### Finding the strain along [001] under uniaxial stress that gives ZnS (zinc blende) the transverse strain we want

At what strain along [001] under uniaxial stress does the transverse strain of ZnS (zinc blende) reach −1.2 %, to within 0.1 %? In this example we answer that question with PBEsol calculations in VASP. Only the following settings are available for the runs: -3, -1.5, +1.5 and +3 %.

A first run at +1.5 % returns −0.6 %.

So far the value is too high. Since a crystal that is stretched in one direction usually shrinks across it, the next setting to try is +3 %, which gives −1.1 %. The result is close enough to the target value of −1.2 %, so no further runs are needed.